Among 12 crystals of space group R-3m, which one has a longitudinal speed of sound of 5.889 km/s? The tolerance is 0.200 km/s. Candidates are calculated one after another with SevenNet-l3i5 in SevenNet 0.13.0.

Earlier calculations provide one mean nearest-neighbour distance per candidate. The table lists these values.

```
candidate   mean nearest-neighbour distance (Å)
Mn2Co4HgGe                               2.4603
Mg2Sc3AlO8                               2.0076
MnNiTe2                                  2.6732
Sn2SeS3                                  2.6299
GeSnN2                                   2.2929
TiSnC2                                   2.2594
Re2W3                                    2.7053
Nb2W3                                    2.7748
CoCu                                     2.5035
Mg3ZnSi4N8                               1.9934
Al2BiP                                   2.6768
Al4CoIr2                                 2.5419
```

Earlier results for crystals of space group R-3m show that those with a larger mean nearest-neighbour distance mostly have a lower longitudinal speed of sound. This trend guides the choice of candidates. Candidate one is Mg3ZnSi4N8. Its calculated longitudinal speed of sound is 9.359 km/s. The result exceeds the target. So we choose CoCu, whose mean nearest-neighbour distance is larger at 2.5035 Å. Its result is 5.763 km/s. CoCu meets the target with 5.763 km/s. The search took two runs.